## Finding the thickness of a film with (111) faces that gives Ir (fcc) a chosen mean nearest-neighbour distance

Using PBE in SIESTA, I searched for the thickness of a film with (111) faces at which Ir (fcc) has a mean nearest-neighbour distance of 2.7008 Å, with a tolerance of 0.0010 Å. In practice, runs were possible at the following settings and no others: 4.5, 6.7, 8.9 and 11.2 Å.

The search began with a run at 8.9 Å, giving 2.6983 Å. This is too low, and one run does not show which way to go, so a second run was made at 6.7 Å. It gives 2.6829 Å. Going the other way, to 11.2 Å, gives 2.7011 Å. Since this is within the tolerance, the search stopped at this point, having taken three runs.